The aim is to find the biaxial strain in the (001) plane at which KLaTi2O6 (I-42m) reaches a volume per atom of 12.262 Å³, to within 0.020 Å³. We use PBE calculations, run in VASP. We can only run the calculation at -0.8, 0, +0.8 and +1.6 %.

The starting point is −0.8 %, with a result of 12.028 Å³. So far the result is too low. We know that stretching a crystal usually gives it more volume, and that points the search toward 0 %. The run with 0 % gave 12.145 Å³.

The linear estimate from the last two runs is about +0.80 %. The nearest setting we can use is +0.8 %, and it gives 12.266 Å³. That falls within the tolerance, which finishes the search after three runs.